For LiSbSe2 (I4_1/amd), we looked for the biaxial strain in the (100) plane at which the volume per atom was 23.536 Å³, give or take 0.060 Å³. We ran r2SCAN in VASP at one setting after another. We could only run calculations at -1.5, -0.75, 0, +0.75 and +1.5 %, so we limited the search to these settings.

Our first run was at -1.5 %. It gave 22.350 Å³. We were too low at this stage. Since stretching a crystal usually gives it more volume, we moved to -0.75 %, on the side that should correct this. That run gave 22.641 Å³. From the last two points, a straight line gave about +1.56 % for the target. The nearest available setting was +1.5 %. It gave 23.533 Å³. Since this was close enough to the target of 23.536 Å³, no further runs were needed.